We want to find the biaxial strain in the (100) plane at which SnO (Pmn2_1) has a band gap of 1.56 eV, to within 0.01 eV, using r2SCAN+rVV10 calculations in VASP. Calculations are available only at the following settings: -1.5, -1, -0.5 and 0 %.

A first calculation at 0 % yields 1.63 eV.

Starting at the limit of the range, the first run gave too high a value. The remaining settings all lie on one side of it. Of these, −0.5 % comes next. Its run gives 1.60 eV.

The last two runs, joined by a straight line, suggest about −1.17 %. We therefore try −1 %, the nearest available setting, which gives 1.56 eV.

This is close enough to 1.56 eV to end the search, which took three runs in total.